Search among crystals that contain calcium for a given elastic constant C44

Among 13 crystals that contain calcium, a crystal with an elastic constant C44 of 102.03 GPa ± 4.00 GPa is sought. Candidates are calculated one by one with LDA in GPAW.

The volume per atom of each candidate, known from earlier calculations, is listed below.

| candidate | structure | volume per atom (Å³) |
|---|---|---|
| CaO | rock salt | 13.137 |
| Ca3PCl3 | Pm-3m | 24.291 |
| CaTlCl3 | cubic perovskite | 27.777 |
| CaTaNO2 | P4/mmm | 12.357 |
| CaIn | CsCl type | 26.025 |
| Ca3BiN | Pm-3m | 21.981 |
| CaLiBi | half-Heusler | 29.318 |
| CaGeO3 | cubic perovskite | 10.225 |
| Na2Ca3Te4 | P-43m | 38.597 |
| CaTiO3 | cubic perovskite | 11.065 |
| CaTe | zinc blende | 41.466 |
| Ca3AsCl3 | Pm-3m | 25.084 |
| CaAgTeF | P4/nmm | 19.190 |

Earlier results for crystals that contain calcium show that those with a larger volume per atom mostly have a lower elastic constant C44. This guides the choice of candidates. Run 1: Ca3BiN, elastic constant C44 53.88 GPa. The result is too low. CaTiO3, with a smaller volume per atom of 11.065 Å³, follows and gives 100.50 GPa. This meets the target within the tolerance, and the search among the crystals ends here.